This search aims to identify, among 15 crystals of space group P1 that contain sulfur, one whose band gap equals 1.507 eV within 0.100 eV. The band gap of each candidate is computed individually with PBEsol in VASP 6.6.1. The candidates are listed below together with their mean atomic mass, which is known in advance.

```
candidate      mean atomic mass (u)
Li6Sb2SeS5                       37
ZrHfV2S8                         52
Zn2Ag4Si2S7O                     54
ZrVTe3S5                         69
Na4Mg2SeS3                       32
Pd4TeSe3S4                       77
Ga4Te3Se2S                       85
Na2H6SeSO10                      16
Ge5Te2Se2S                       81
Zn10Te3SeS6                      65
Cu2HgGeS4                        66
InCuTeS                          85
MgZnSi2S6                        34
In4Cu4TeSe3S4                    75
K4Se3S3                          49
```

The choice of the next candidate is guided by earlier results for crystals of space group P1 that contain sulfur, in which a higher mean atomic mass is mostly accompanied by a smaller band gap.

The first candidate is InCuTeS, with a calculated band gap of 0.000 eV. Because the result lies below the target, the choice falls on a crystal with a lower mean atomic mass, namely Zn2Ag4Si2S7O (54 u). The calculated value is 1.576 eV. This crystal is therefore the one sought, and the search ends here.